The target is a band gap of 2.32 eV, with a tolerance of 0.07 eV. We compute candidates from 10 crystals of space group I-4 one after the other, using PBE in GPAW. A relaxation with PBEsol precedes these calculations and fixes the structures.

The following table gives the known mean atomic mass of each candidate:

| candidate | mean atomic mass (u) |
|---|---|
| Al4GaP5 | 33.3 |
| Zn4SiGeO8 | 35.0 |
| LiLaW2Se8 | 95.4 |
| ZnCu2SiSe4 | 67.1 |
| BaLiAgGeSe4 | 80.1 |
| HfGe2SnO8 | 47.5 |
| Si4SnC5 | 29.1 |
| Si5CN8 | 18.9 |
| Al5SbP4 | 38.1 |
| CdGePbS4 | 74.4 |

Among crystals of space group I-4, a higher mean atomic mass has mostly gone together with a smaller band gap in earlier results, and the search makes use of this.

1. For CdGePbS4, the first candidate, we obtain a band gap of 2.02 eV.
2. To raise the result, we pick ZnCu2SiSe4, whose mean atomic mass is lower at 67.1 u. The calculation gives 0.69 eV.
3. For ZnCu2SiSe4 the value moves the wrong way. The mean atomic mass guides the search only in part, and we continue. To raise the result, we pick Si5CN8, whose mean atomic mass is lower at 18.9 u. The calculation gives 2.27 eV.

With its value inside the tolerance around the target of 2.32 eV, this crystal completes the search after three runs.